Finding a crystal with a given maximum zone-centre phonon frequency without LO shift among crystals of three elements

Which of 11 crystals of three elements has a maximum zone-centre phonon frequency without LO shift of 565.9 cm⁻¹, within 20.0 cm⁻¹? We calculated the maximum zone-centre phonon frequency without LO shift with MACE-MPA-0+D3(BJ) in MACE 0.3.16, one candidate at a time.

We list below the bulk modulus of each candidate. The values come from earlier calculations.

<table>
<tr><th>candidate</th><th>structure</th><th>bulk modulus (GPa)</th></tr>
<tr><td>AlGaS3</td><td>R32</td><td>99.8</td></tr>
<tr><td>Ga5BN6</td><td>R3</td><td>176.4</td></tr>
<tr><td>Si7SnC8</td><td>P3m1</td><td>213.7</td></tr>
<tr><td>ZrGeO4</td><td>P4/nbm</td><td>226.8</td></tr>
<tr><td>YAlN2</td><td>P3m1</td><td>140.7</td></tr>
<tr><td>Al2SbAs</td><td>R3m</td><td>70.0</td></tr>
<tr><td>Y3Sc4N7</td><td>R-3m</td><td>193.6</td></tr>
<tr><td>Bi3SbSe6</td><td>R-3m</td><td>36.7</td></tr>
<tr><td>MgPbO2</td><td>P4mm</td><td>46.1</td></tr>
<tr><td>NbTlC2</td><td>P6_3mc</td><td>73.5</td></tr>
<tr><td>BiSbTe2</td><td>P3m1</td><td>40.2</td></tr>
</table>

The choice of candidates followed a trend from earlier results for crystals of three elements. In these, the bulk modulus and the maximum zone-centre phonon frequency without LO shift mostly rise together.

We began with Y3Sc4N7, which gives 626.3 cm⁻¹.

The result exceeds the target. Ga5BN6, with its lower bulk modulus of 176.4 GPa, gives 737.4 cm⁻¹.

The result for Ga5BN6 runs against the expected trend. So the bulk modulus does not fully determine the outcome. To lower the result, we chose YAlN2, whose bulk modulus is lower (140.7 GPa). This gives 677.1 cm⁻¹.

A straight line through the last two results points to a bulk modulus near 74.9 GPa. The nearest candidate left is NbTlC2 (73.5 GPa), and it gives 552.8 cm⁻¹.

Its value matches 565.9 cm⁻¹ within the tolerance, so this crystal is the one we looked for.